At which biaxial strain in the (111) plane does the in-plane stress of Ba2ZrPbO6 (Fm-3m) reach −2.321 GPa, within 0.500 GPa? Calculations with PBEsol in Quantum ESPRESSO answer this. The choice is limited to -2, -1, +1 and +2 %, since runs are possible only there.

Starting at +1 %, the value is 2.523 GPa. So far the result is too high, and more stretching needs more tensile stress. The search therefore continues with −1 %, giving −2.663 GPa. That is close enough to −2.321 GPa. The search needed two runs in all.